Runs with PBEsol in VASP are used to determine the share of Cd replaced by Hg at which CdSe (wurtzite) has a lattice parameter c of 7.0648 Å, within 0.0090 Å. The settings open to calculation are limited to 0, 16.7, 66.7 and 83.3 %.

The initial calculation, at 66.7 %, returns 7.0878 Å. This lies above the target. To establish the direction, a second run is carried out at 0 %, which gives 7.0301 Å. The last two runs, joined by a straight line, reach the target at approximately 40 %. The next run is therefore at 16.7 %, which gives 7.0448 Å. The search stops here with no setting inside the tolerance. Between the neighbouring settings 16.7 % and 66.7 % the result passes 7.0648 Å, and a straight line through the two results reaches it at roughly 40 %. The closest actual result is that of 16.7 %, 7.0448 Å.